For ZnAl3GaCdO8 (R3m) we search for the biaxial strain in the (0001) plane that gives a band gap of 3.44 eV within 0.02 eV. Each run is an r2SCAN calculation in the unnamed code. Only -1.5, -0.75, 0, +0.75 and +1.5 % are available as settings for a run.

Starting point: 0 %, which gives 3.54 eV.

Too high, but one point says nothing about the direction. A second run at +0.75 % gives 3.51 eV.

Going further in the same direction, we run at +1.5 % and obtain 3.40 eV.

Between the neighbouring settings +0.75 % and +1.5 % the result passes through 3.44 eV, but neither run lands within the tolerance. The nearest is +1.5 % with 3.40 eV. A straight line between the two results puts the crossing at about +1.23 %. No setting is found.